For SiC (zinc blende), we look for the strain along [110] under uniaxial stress that brings the density to 3.24 g/cm³, allowing a tolerance of 0.01 g/cm³. Each run is a PBEsol calculation in Quantum ESPRESSO. Calculations can be run only at the settings -2, -1, 0, +1 and +2 %.

We begin at 0 %, which gives 3.22 g/cm³. We know that stretching a crystal usually lowers its density. With the current value too low, this points to −1 % as the next setting, and the run there gives 3.24 g/cm³. The result is within the tolerance of the target value, so no further runs are needed. In total the search took two runs.